### Matching a target band gap among crystals that contain germanium

Among 16 crystals that contain germanium, which one comes to a band gap of 1.74 eV, within 0.20 eV? To find out, HSE06 calculations are run in the unnamed plane-wave code, one crystal at a time. Before these calculations, the structures had been relaxed with PBE.

Each candidate's mean atomic mass is known beforehand:

<table>
<tr><th>candidate</th><th>structure</th><th>mean atomic mass (u)</th></tr>
<tr><td>ZrSiGe2O8</td><td>Amm2</td><td>33</td></tr>
<tr><td>Ca2MgGe2Pb</td><td>P-4m2</td><td>76</td></tr>
<tr><td>Ti3GeO8</td><td>C2</td><td>29</td></tr>
<tr><td>GeSn2N4</td><td>R3m</td><td>52</td></tr>
<tr><td>Si2GeSn</td><td>Cm</td><td>62</td></tr>
<tr><td>TiGeO4</td><td>Cmmm</td><td>31</td></tr>
<tr><td>Sc2GeTe3Se</td><td>Imm2</td><td>89</td></tr>
<tr><td>Hf5GeN8</td><td>Pm</td><td>77</td></tr>
<tr><td>SiGe2SnO8</td><td>Pmmm</td><td>35</td></tr>
<tr><td>SiGe4SnN8</td><td>R3m</td><td>39</td></tr>
<tr><td>Zn4SiGeO8</td><td>I-4</td><td>35</td></tr>
<tr><td>Si3Ge2SnN8</td><td>Cm</td><td>33</td></tr>
<tr><td>Zr2Ge2TeO</td><td>P4mm</td><td>79</td></tr>
<tr><td>ZrGeTe</td><td>P4/nmm</td><td>97</td></tr>
<tr><td>ZnGeO2</td><td>P3m1</td><td>43</td></tr>
<tr><td>Sc2Ge3Te3Se3</td><td>C2/m</td><td>84</td></tr>
</table>

Earlier results for crystals that contain germanium show that those with a higher mean atomic mass mostly have a smaller band gap. This guides the choice of the next candidate.

For SiGe2SnO8, the first candidate, the result is 3.09 eV. Too high, so a higher mean atomic mass is wanted next. GeSn2N4, with 52 u, gives 1.14 eV. A linear estimate through the last two points gives a mean atomic mass of about 47 u. The remaining crystal closest to that is ZnGeO2, at 43 u. It comes out at 1.63 eV. This crystal is the one that was looked for, so the search stops here.